# A target effective electron mass among crystals of three elements

An effective electron mass of 0.91 mₑ, within 0.04 mₑ, is wanted from one of 8 crystals of three elements. Calculations with LDA+U in SIESTA 5.4.2 test the candidates one after another. The structures were relaxed beforehand with PBE. Each candidate's minimum direct gap, taken from earlier calculations:

| candidate | structure | minimum direct gap (eV) |
|---|---|---|
| Si2CO6 | C2 | 6.0 |
| Hf3TiO8 | C222 | 3.2 |
| ZrHf3O8 | P1 | 3.7 |
| BiAsO4 | Cmcm | 2.1 |
| ZrSn3O8 | P2 | 1.9 |
| TiSiO4 | F-43m | 4.4 |
| SnSiO4 | F-43m | 2.5 |
| Ti2N2O | Cmc2_1 | 2.2 |

Earlier results for crystals of three elements link the two properties: a larger minimum direct gap usually means a larger effective electron mass. We use this to choose.

The first calculation, for TiSiO4, gives an effective electron mass of 4.87 mₑ. The result exceeds the target, so a smaller minimum direct gap is needed. BiAsO4 has 2.1 eV and gives 0.48 mₑ. The last two results, joined by a straight line, point to a minimum direct gap of about 2.3 eV. Nearest among the remaining crystals is Ti2N2O, with 2.2 eV. Its result is 0.90 mₑ. The target was 0.91 mₑ, and this crystal meets it. We stop after three runs.